We look for the biaxial strain in the (010) plane at which MgPbO2 (Amm2) has a volume per atom of 14.092 Å³. A deviation of up to 0.020 Å³ is accepted. Each run is a PET-OMAD-S calculation with UPET. Only the settings -1.5, -1, -0.5 and 0 % are available for runs.

The search begins at -1.5 %, with a result of 13.832 Å³.

So far the result is too low. From physics, stretching a crystal usually gives it more volume. The next setting is chosen on the side this points to. -0.5 % gives 14.082 Å³.

That is close enough to 14.092 Å³. We stop after two runs.